**Selecting one of the crystals that contain yttrium by its volume per atom**

This search goes through 10 crystals that contain yttrium to find a volume per atom of 9.54 Å³ within 0.20 Å³. The calculations use LDA in the unnamed plane-wave code, one candidate at a time. Below, each candidate is listed with its known mean atomic mass.

| candidate | structure | mean atomic mass (u) |
|---|---|---|
| YGa3N4 | Pm-3m | 44 |
| YScO3 | R-3 | 36 |
| LaYO3 | C2/m | 55 |
| YGe | Cmcm | 81 |
| YB6 | Pm-3m | 22 |
| YScAl2O6 | R3 | 28 |
| YAl3N4 | Pm-3m | 28 |
| Y2O3 | R-3c | 45 |
| YIn3N4 | Pm-3m | 61 |
| YV2CoH6 | Amm2 | 26 |

Among crystals that contain yttrium, a higher mean atomic mass mostly goes with a larger volume per atom. This is known from earlier results. We use it to choose the next candidate.

The first calculation, for YGe, gives 21.41 Å³. Since the value is too high, YB6 is taken next for its lower mean atomic mass of 22 u. The result is 9.43 Å³. This crystal meets the target within the tolerance. The search is complete.